The search concerned 8 crystals of space group R3m. A minimum direct gap of 0.403 eV, with a tolerance of 0.090 eV, was to be found, and the candidates were calculated one at a time at the B3LYP level with the unnamed code. All structures had been relaxed previously, using r2SCAN. The mean atomic mass, already known for each candidate, is listed in the following table.

| candidate | mean atomic mass (u) |
|---|---|
| Ga2In2As3P | 78 |
| Al7Sb2As2P3 | 48 |
| Al3Ga2AsP4 | 42 |
| B7Sb2As2P3 | 40 |
| Ga7Sb2As2P3 | 70 |
| Al3B2AsP4 | 30 |
| Al3In2AsP4 | 51 |
| Cd2Hg2Te3Se | 136 |

In earlier results for crystals of space group R3m, candidates with a higher mean atomic mass mostly showed a smaller minimum direct gap. The search is directed accordingly.

A first calculation for B7Sb2As2P3 gave 2.595 eV. Since the last result was too high, a candidate with a higher mean atomic mass was taken. For Cd2Hg2Te3Se (136 u), 0.439 eV was obtained. This crystal meets the tolerance and is recorded as the result of the search, which required two runs.